Which of the crystals of space group Pmmm has the wanted density of states near the Fermi level

The target was a density of states near the Fermi level of 0.284 states/eV per atom, within 0.030 states/eV per atom. The candidates were 14 crystals of space group Pmmm. I calculated one at a time, with RPBE in SIESTA.

These are the known mean atomic masses of the candidates:

```
candidate  mean atomic mass (u)
Cd3CS                      76.3
HfMoO4F2                   47.1
MoSnO4F2                   39.6
Cd3SeC                     85.6
ZrTiSi2                    48.8
ZrMoO4F2                   36.1
NbCoIrRu                  111.3
ZrHfSi2                    81.5
ZrNbSi2                    60.1
TaCoIrRu                  133.3
Cd3TeC                     95.4
TiTaPtRu                  131.2
CoIrRuW                   134.0
AlInBi2                   139.9
```

I chose by mean atomic mass. In earlier results for crystals of space group Pmmm, crystals with a higher mean atomic mass mostly have a higher density of states near the Fermi level. The first run was for ZrTiSi2. It gave a density of states near the Fermi level of 0.538 states/eV per atom. The result was above the target. So I went to a lower mean atomic mass and chose ZrMoO4F2 (36.1 u). That gave 0.245 states/eV per atom. A straight line through the last two results puts the target at a mean atomic mass of about 37.8 u. Of those left, MoSnO4F2 comes nearest, at 39.6 u. It gave 0.230 states/eV per atom. That didn't follow the rule. The result for MoSnO4F2 moved away from the target, so more than mean atomic mass matters here. I kept going. We are below the target, so we look for a higher mean atomic mass. The choice falls on HfMoO4F2, with 47.1 u, which gives 0.259 states/eV per atom. This one fits, so I stopped here.